Looking through point defects in crystals that contain selenium for a crystal of the right maximum gap near the Fermi level

The task is to pick, from 9 point defects in crystals that contain selenium, a crystal whose maximum gap near the Fermi level is 0.71 eV, within 0.05 eV. The maximum gap near the Fermi level is computed with LDA in VASP 6.6.1, one candidate after another. For each candidate we already have the change in volume per atom from earlier calculations:

<table>
<tr><th>candidate</th><th>crystal structure</th><th>defect</th><th>change in volume (%)</th></tr>
<tr><td>Mg3SeS2</td><td>P3m1</td><td>Te-doped, cell of 24 atoms</td><td>3.35</td></tr>
<tr><td>Zn4SeS3</td><td>P3m1</td><td>Cl-doped, cell of 32 atoms</td><td>1.74</td></tr>
<tr><td>Cd6TeSe5</td><td>R3</td><td>In-doped, cell of 24 atoms</td><td>1.27</td></tr>
<tr><td>MgSnSeS</td><td>R3m</td><td>Cu-doped, cell of 28 atoms</td><td>-1.41</td></tr>
<tr><td>ZnCdSe2</td><td>R3m</td><td>Mg-doped, cell of 28 atoms</td><td>1.13</td></tr>
<tr><td>Cd3Te2Se</td><td>P31m</td><td>8.33% As</td><td>-1.38</td></tr>
<tr><td>MgZnSe2</td><td>R3m</td><td>Bi-doped, cell of 28 atoms</td><td>2.33</td></tr>
<tr><td>WSe2</td><td>P6_3/mmc</td><td>Sn-doped, cell of 24 atoms</td><td>1.57</td></tr>
<tr><td>MgZn3Se3S</td><td>Pm</td><td>Al-doped, cell of 32 atoms</td><td>1.50</td></tr>
</table>

For point defects in crystals that contain selenium, earlier results show that those with a larger change in volume per atom mostly have a larger maximum gap near the Fermi level. That helps decide which candidate to try next. Starting with Cl-doped Zn4SeS3, the calculated maximum gap near the Fermi level is 1.47 eV. That is too high, so the next candidate should have a smaller change in volume per atom: Mg-doped ZnCdSe2, with 1.13 %. It gives 0.71 eV. That is within tolerance, so this crystal is the answer to the search.